Calculations with PBEsol in VASP were run one candidate at a time to find which of 9 crystals that contain titanium had a volume per atom of 18.78 Å³, within 0.30 Å³.

Before the search, the mean atomic mass of every candidate was already known. The values are listed here.

```json
[
  {"candidate": "TiAs", "structure": "P6_3/mmc", "mean atomic mass (u)": 61.4},
  {"candidate": "TiB", "structure": "P4/mmm", "mean atomic mass (u)": 29.3},
  {"candidate": "TiO", "structure": "P4/mmm", "mean atomic mass (u)": 31.9},
  {"candidate": "TiS3", "structure": "P2_1/m", "mean atomic mass (u)": 36.0},
  {"candidate": "TiAl", "structure": "rock salt", "mean atomic mass (u)": 37.4},
  {"candidate": "TiSi3O8", "structure": "Cmmm", "mean atomic mass (u)": 21.7},
  {"candidate": "Ba5Sr3Ti8O24", "structure": "P2", "mean atomic mass (u)": 42.9},
  {"candidate": "TiTe", "structure": "R-3m", "mean atomic mass (u)": 87.7},
  {"candidate": "Ti2TeSe", "structure": "P-3m1", "mean atomic mass (u)": 75.6}
]
```

We used a trend seen in earlier results for crystals that contain titanium: a higher mean atomic mass mostly went with a larger volume per atom.

TiS3 was taken first, and its volume per atom came out at 18.14 Å³. Since the value was too low, the next candidate had a higher mean atomic mass. This was TiAl, with a mean atomic mass of 37.4 u, and it gave 17.92 Å³. With TiAl, the result moved away from the target although the rule of thumb suggested otherwise, so the mean atomic mass was not the only factor at work. The search continued. Because the last result was too low, Ba5Sr3Ti8O24, with a higher mean atomic mass of 42.9 u, was calculated next and gave 12.34 Å³. Ba5Sr3Ti8O24 did not follow the rule of thumb, and its result ended further from the target. The mean atomic mass therefore did not fully decide the outcome, and we carried on. With the result too low, we chose Ti2TeSe, whose mean atomic mass of 75.6 u was higher. Its calculation gave 18.88 Å³. That result matched 18.78 Å³ within the tolerance, so the search stopped after four runs.